For ScAl2GaN4 (P-42m), the pressure is varied until the density is 4.09 g/cm³ within 0.01 g/cm³. All runs use PBE in GPAW 26.7.0. The settings open to calculation are 0, 5, 10 and 15 GPa, and no others.

A first run at 0 GPa yields 3.88 g/cm³. The value so far is too low. Since pressure raises the density, the next run uses 5 GPa, which gives 3.99 g/cm³.

A straight line through the last two runs reaches the target at about 9.5 GPa. The nearest available setting, 10 GPa, gives 4.09 g/cm³. The target is met at 10 GPa with 4.09 g/cm³, after three runs.